The share of Zn replaced by Cd at which the lattice parameter a of Mg2Zn4Se5S (P3m1) reaches 4.18 Å, within 0.01 Å, was determined by calculations with r2SCAN+rVV10 in the unnamed plane-wave code. Calculations are restricted to the settings 0, 25, 50, 75 and 100 %, and no others can be run.

At 50 %, the first run gave 4.12 Å. Too low a value was obtained, and one run does not show which way to go. A second run at 25 % gave 4.06 Å. A straight line through the last two results gives about 75 % for the target. The nearest available setting is 75 %, which gave 4.18 Å. With this result the target of 4.18 Å is reached within the tolerance, and the search was ended after three runs.